There are 14 crystals of space group C2/m to choose from. We look for one with a formation energy of -0.3892 eV/atom, within 0.0700 eV/atom, calculating one candidate at a time with r2SCAN in GPAW.

The mean atomic mass of every candidate is already known. The table lists it.

| candidate | mean atomic mass (u) |
|---|---|
| Pb4SeS3 | 125 |
| HfTi3O8 | 38 |
| Co2NiRuSi8 | 42 |
| HfWMo2N4 | 76 |
| ScBN2 | 21 |
| Cr6C5 | 34 |
| GaInS3 | 56 |
| Li2ScAsS4 | 33 |
| Sn6Te2SeS3 | 95 |
| Nb5C2N3 | 53 |
| Ge3SnTe4 | 106 |
| Ti3CN2 | 31 |
| Pt2W3Si4 | 117 |
| ZrNbN2 | 53 |

In earlier results for crystals of space group C2/m, the mean atomic mass and the formation energy mostly rise together, so a higher mean atomic mass points to a higher formation energy. This rule informs the choice.

We begin with GaInS3, which gives -0.7905 eV/atom. The value lies below the target. A higher mean atomic mass is called for, and HfWMo2N4, at 76 u, gives -0.6900 eV/atom. Since the value is too low, the next candidate should have a higher mean atomic mass. For Sn6Te2SeS3 (95 u), the result is -0.3411 eV/atom. This meets the target of -0.3892 eV/atom within the tolerance. The crystal sought has been found after three runs.